Searching among crystals of four elements for a given formation energy

The search concerns 13 crystals of four elements. The aim is to find one with a formation energy of −1.933 eV/atom ± 0.100 eV/atom, calculating the candidates one at a time with PBEsol in VASP.

For all candidates, the mean atomic mass is known in advance. The values are as follows.

| candidate | structure | mean atomic mass (u) |
|---|---|---|
| NaMgHBr2 | P2/m | 42 |
| Zn3Pd3GeSn | Pm | 88 |
| VCdAsO6 | P-1 | 37 |
| LiReBiSb | I4/mmm | 131 |
| HfTa4W2C7 | R3m | 97 |
| Li2TaNbO6 | Amm2 | 38 |
| HfNb2WN2 | P4mm | 96 |
| Na2YS2F | Cmmm | 36 |
| Ga3In2Sb4As | Cm | 100 |
| TiCu4GeSe6 | Cm | 71 |
| Sr4Bi3Sb4P | I4mm | 125 |
| Zr2GeSnO8 | I-4 | 42 |
| VCu3Se3S | R3m | 64 |

Previous results for crystals of four elements relate the two properties. Those with a higher mean atomic mass mostly have a higher formation energy, and this directs the choice.

The search starts with NaMgHBr2, which gives −1.142 eV/atom. The result exceeds the target. The next candidate should have a lower mean atomic mass, and VCdAsO6, at 37 u, is chosen. It yields −1.679 eV/atom. To bring the value down, a candidate with a lower mean atomic mass is taken: Na2YS2F, at 36 u. The result is −1.970 eV/atom. This crystal is the one sought, and the search ends.